Screening crystals that contain oxygen by shear modulus

There are 16 crystals that contain oxygen to choose from, and the aim is a shear modulus of 57.96 GPa, within 4.00 GPa. Each candidate's shear modulus is computed separately at the PBE level in CP2K. The volume per atom of every candidate is already known from previous calculations. The values are as follows.

\begin{tabular}{lr}
\hline
candidate & volume per atom (Å³) \\
\hline
CdO (zinc blende) & 17.19 \\
YNbGe2O8 (I-4) & 11.01 \\
CuWO3 (cubic perovskite) & 11.67 \\
KNaTa2O6 (P4/mmm) & 12.60 \\
HfZnO3 (R3c) & 11.79 \\
TiSi2SnO8 (Immm) & 9.83 \\
ScGaCu2O4 (P-3m1) & 12.34 \\
LaTaSiGeO8 (I-4m2) & 12.65 \\
La2O3 (P-3m1) & 16.85 \\
LiAg3O2 (R-3m) & 17.00 \\
HfSiO4 (F-43m) & 23.09 \\
CaAs2O6 (P-31m) & 12.19 \\
Si2GeO6 (C2) & 13.31 \\
ScAlO3 (R32) & 10.32 \\
TaSbO4 (Cmmm) & 13.98 \\
ZrPbSeO2 (P4/mmm) & 19.48 \\
\hline
\end{tabular}

The choice is guided by earlier results for crystals that contain oxygen, in which the shear modulus is mostly lower where the volume per atom is larger.

For TiSi2SnO8, the first crystal calculated, the shear modulus is 127.85 GPa.

This is too high, so a crystal with a larger volume per atom is taken next: CdO, whose volume per atom is 17.19 Å³. It gives 17.85 GPa.

A linear estimate places the target at a volume per atom of about 14.51 Å³, and the remaining candidate nearest to it is TaSbO4, whose volume per atom is 13.98 Å³. Its result is 57.86 GPa.

The target of 57.96 GPa is matched to within the tolerance, and the search among the crystals stops here.